The aim here is to find the biaxial strain in the (001) plane at which Pt3Se4S2 (C2/m) has a mean nearest-neighbour distance of 2.444 Å, to within 0.001 Å. The runs were done with PBE+D3(BJ) in VASP. Calculations are available only at the following settings: -2.4, -1.6, -0.8 and 0 %.

At 0 %, the starting point, the result is 2.457 Å. The value so far is too high. Since stretching a crystal usually moves its atoms apart, the next setting to try is -0.8 %, which gives 2.450 Å. A straight-line estimate through the last two runs lands at about -1.49 %. Since -1.6 % is the nearest available setting, that was run next, giving 2.444 Å. The search is finished: the result lies within the tolerance, reached in three runs.